The aim is to find the pressure at which CrMo3CN3 (Pm) has a mean nearest-neighbour distance of 2.0932 Å, within 0.0010 Å. The mean nearest-neighbour distance is calculated with PBEsol in Quantum ESPRESSO 7.5. For this search, runs are limited to 0, 1.5, 3 and 6 GPa.

The first run, at 0 GPa, gives 2.1020 Å.

With the result too high, the search turns to the side indicated by physics: pressure usually brings the atoms closer together. Accordingly, 3 GPa is run next and returns 2.0966 Å.

A straight line through the last two runs reaches the target at about 4.9 GPa. The nearest available setting is 6 GPa, which gives 2.0913 Å.

Final state of the search: no setting within the tolerance. The results for the neighbouring settings 3 GPa and 6 GPa enclose 2.0932 Å. Of the two, 6 GPa comes closest, at 2.0913 Å. The straight-line estimate for reaching the target is about 4.9 GPa.